Finding the strain along [100] under uniaxial stress that gives GaInTe2 (I222) a wanted mean nearest-neighbour distance

The question here concerns GaInTe2 (I222): what strain along [100] under uniaxial stress brings its mean nearest-neighbour distance to 2.912 Å, give or take 0.001 Å? Calculations with PBE, carried out in GPAW 26.7.0, provide the answer. A run is possible at each of -1, 0, +1 and +2 %, and these are the only settings we can use.

At 0 %, the initial run gives a value of 2.906 Å. The result up to this point is too low. It is known that stretching a crystal usually moves its atoms apart, so the setting has to be shifted accordingly, and with +1 % the calculation gives 2.912 Å. This lies within the tolerance of the target, so the search ends here.